This section searches 13 crystals of space group Cm for one whose Debye temperature is 234.14 K, within 10.00 K. Each candidate is calculated separately with PET-OMat-S in UPET.

Earlier calculations give the following values of volume per atom for the candidates.

```
candidate      volume per atom (Å³)
TaNbBi2                      23.348
Al2Ga3InAs5P                 24.120
Mg3Be2CdTe6                  30.484
Ni3Au2Sn2                    16.888
ZnIn2Te3Se                   33.744
Al2Ga3Sb2As2P                25.461
Al3Ga2As3P2                  22.464
MgCdSeS                      26.462
ScAl2GaIn2N6                 13.171
Sc4GaB2N7                    11.682
AlIn4BAs5P                   25.035
Al6AsP5                      21.292
NbBiSe4                      28.980
```

For crystals of space group Cm, a larger volume per atom has in earlier results usually been accompanied by a lower Debye temperature. The next candidate was selected accordingly.

AlIn4BAs5P is calculated first and gives 281.21 K.

This result is too high, so a crystal with a larger volume per atom is taken next: MgCdSeS, with 26.462 Å³. It gives 232.10 K.

As the result lies within the tolerance, the search ended with this crystal.